Calculations with PW91 in SIESTA locate the thickness of a film with (11-20) faces that brings the surface energy of IrRu (R-3m) to 3.118 J/m², within 0.004 J/m². Values exist only at 4.1, 5.4, 6.8 and 8.1 Å, with no intermediate settings.

Run one, at 5.4 Å, gives 3.088 J/m². As the value is too low and the trend unknown, a second run at 8.1 Å yields 3.118 J/m². This is within the tolerance of the target, and the search ends.